To determine the strain along [010] under uniaxial stress at which Li2SiO3 (Cmc2_1) attains a band gap of 5.24 eV, within 0.01 eV, a series of LDA calculations was carried out in GPAW. Only the settings 0, +1.2, +2.4 and +3.6 % can be examined, as the runs are restricted to these values.

The search begins at 0 %, where the value is 5.28 eV.

With the first run placed at one end of the range of settings and its result too high, the remaining candidates all lay on one side, and the following run, at +1.2 %, gave 5.24 eV.

That result falls within the tolerance, which brought the search to an end.